### Determination of the biaxial strain in the (001) plane that gives Se2S (C2) a prescribed mean nearest-neighbour distance

Calculations with PBE+D3(BJ) in VASP 6.6.1 are used to find the biaxial strain in the (001) plane at which the mean nearest-neighbour distance of Se2S (C2) comes to 2.280 Å, allowing a deviation of 0.001 Å. The available settings are restricted to -3, -2, -1 and 0 %, and no intermediate values can be computed.

The initial run is made at 0 %. It gives 2.269 Å. A value that is too low at the extreme setting used first confines the search to one side. Accordingly, the next run is made at -2 % and gives 2.276 Å. A linear estimate from the last two results places the target near -3.1 %. The run is therefore made at -3 %, the closest setting available, and yields 2.280 Å. This result agrees with the target of 2.280 Å within the tolerance, and the search ends after three runs.